## Which of the crystals of space group R3m has the minimum direct gap we are after?

In this example we search 11 crystals of space group R3m for one with a minimum direct gap of 2.196 eV, within 0.070 eV. Each candidate's minimum direct gap is calculated in turn with WC in FLEUR MaX-R8.1. The crystal structures used here had already been relaxed with PBE+D3(BJ), which is a different method.

We can make use of the mean atomic mass, which is known for every candidate and given in this table.

| candidate | mean atomic mass (u) |
|---|---|
| InSe | 96.90 |
| BiSbTeSe2 | 123.26 |
| MoS2 | 53.36 |
| MoTeSe | 100.84 |
| WSeS | 98.29 |
| LiYPCl | 40.57 |
| ZnSiN2 | 30.37 |
| MoSeS | 68.99 |
| ScSbTeSe2 | 90.45 |
| MoTeS | 85.20 |
| LiLaPCl | 53.07 |

For crystals of space group R3m, earlier results suggest that the minimum direct gap is mostly smaller where the mean atomic mass is higher. This is our guide in choosing the next candidate. We start with MoSeS, whose minimum direct gap comes out as 1.670 eV. We are below the target, so we go to LiLaPCl, whose mean atomic mass is lower at 53.07 u. This gives 2.115 eV. Too low. Following the rule of thumb, we move to a lower mean atomic mass and try LiYPCl (40.57 u), which gives 2.219 eV. This is close enough, so this crystal is our answer after three runs.